Finding the biaxial strain in the (0001) plane that gives Si2SnC3 (P3m1) the wanted mean nearest-neighbour distance

Here we search for the biaxial strain in the (0001) plane at which the mean nearest-neighbour distance of Si2SnC3 (P3m1) equals 1.8243 Å to within 0.0009 Å, using PBE in VASP. We can only run the calculation at -3, -2, -1 and 0 %.

Our first run is at 0 % and gives 1.8355 Å. The value so far is too high. Since stretching a crystal usually moves its atoms apart, the next setting to try is −1 %, which gave 1.8300 Å. A linear estimate based on the last two runs gives about −2.0 %. The closest available choice is −2 %, which yields 1.8243 Å. That is inside the tolerance for a target of 1.8243 Å, so we stop after three runs.

Below is the full list of runs described so far, in the order in which they were made.

```
strain (%)  mean nearest-neighbour distance (Å)
0                                        1.8355
−1                                       1.8300
−2                                       1.8243
```